We asked at which biaxial strain in the (001) plane the volume per atom of BaSn2PbO6 (I-42m) reaches 14.24 Å³, to within 0.05 Å³, and answered this with PBE calculations in CP2K. The setting can take only the values -3, -1.5, 0, +1.5 and +3 %, and no other values were available for the calculations.

At +1.5 %, the first calculation yields 15.00 Å³. At this point the value is too high. It is known that stretching a crystal usually gives it more volume. Following this, we chose 0 %, which gives 14.73 Å³. The linear estimate based on the last two runs is about −2.7 %. At −3 %, the nearest setting available, the result is 14.25 Å³. That result lies within the tolerance, so the search stops after three runs.